Search over pressure for a target lattice parameter c of In2Co (Fddd)

Target: a lattice parameter c of 17.256 Å (within 0.020 Å) for In2Co (Fddd). The pressure is varied and each setting is calculated with r2SCAN in the unnamed plane-wave code. Calculations are available only at 0, 2.5, 5, 7.5 and 10 GPa.

A first calculation at 0 GPa yields 17.681 Å.

The value so far is too high. Since pressure usually shortens the lattice parameters, the next run uses 5 GPa, which gives 17.420 Å.

A straight line through the last two runs reaches the target at about 8.1 GPa. The nearest available setting, 7.5 GPa, gives 17.313 Å.

By linear estimate from the last two runs, the target lies near 8.8 GPa. The run at 10 GPa, the closest setting available, gives 17.217 Å.

Settings 7.5 GPa and 10 GPa are adjacent and their results enclose the target of 17.256 Å. Neither lies within the tolerance, so the search ends without a match. The nearest result is 17.217 Å, from 10 GPa. Interpolating linearly gives about 9.0 GPa.